To find which of 13 crystals of four elements comes within 0.1000 eV/atom of a formation energy of -2.6935 eV/atom, I ran PBEsol in SIESTA for one candidate at a time. Below is the volume per atom of each candidate, taken from earlier calculations.

```
candidate           volume per atom (Å³)
MgCd2HgS4 (P1)                    24.165
ZrHfV2O8 (C222)                   12.323
HfVSiC (R3m)                      13.345
Mg3Si2GeP6 (P31m)                 22.030
NiCu4Au3Sn4 (Amm2)                17.143
In2Cu2TeS3 (C2)                   22.991
ZrSi4GeN8 (C2/m)                   9.630
CaMgMn2Bi4 (Pmm2)                 25.095
Ca2Cu2AsP (P-6m2)                 18.727
Al4SbAs2P (P-42m)                 24.127
Al5InP4N2 (Pm)                    17.691
LiZr2BiO6 (R3)                    13.115
SnGeSiC (Pmm2)                    18.294
```

The choice of candidates rests on earlier results for crystals of four elements: those with a larger volume per atom mostly have a higher formation energy.

For CaMgMn2Bi4, the first candidate, the result is -0.0617 eV/atom.

Above the target. ZrHfV2O8 has a smaller volume per atom, 12.323 Å³, and gives -2.9783 eV/atom.

A linear estimate through the last two results puts the volume per atom at about 13.570 Å³. The nearest remaining crystal, HfVSiC at 13.345 Å³, gives -0.5697 eV/atom.

The last two results give a linear estimate of about 12.444 Å³ for the volume per atom. Among the remaining candidates, LiZr2BiO6 is nearest at 13.115 Å³. It gives -2.7356 eV/atom.

This is the crystal in question. The search is finished after four runs.